Our goal is a band gap of 0.585 eV, within 0.080 eV, among 8 crystals of space group P6_3mc. We run LDA (VWN) in FLEUR on one candidate at a time. Before running these calculations, we relaxed all structures with rev-vdW-DF2.

For every candidate, the mean atomic mass is known beforehand and listed here.

```
candidate  mean atomic mass (u)
PbBr2                    122.34
LaTeCl                   100.65
SbTeCl                    94.94
NbTeSe                    99.83
SnS                       75.38
BiTeCl                   124.01
PbS                      119.63
MoTeSe                   100.84
```

Among crystals of space group P6_3mc, a higher mean atomic mass mostly goes with a larger band gap, according to earlier results. That helps us decide which candidate to try.

The search begins with BiTeCl. Its band gap is 1.076 eV. To bring the result down, we choose PbBr2, whose mean atomic mass of 122.34 u is lower. Its result is 2.314 eV. The result for PbBr2 breaks the rule of thumb, a reminder that the mean atomic mass is not the only factor. The search continues. We are above the target. The next crystal, NbTeSe, has a lower mean atomic mass (99.83 u) and gives 0.000 eV. A straight line through the last two results puts the target at a mean atomic mass of about 105.52 u. Among the remaining candidates, MoTeSe comes nearest (100.84 u), and it gives 0.634 eV. With this result, the crystal we were after has been found.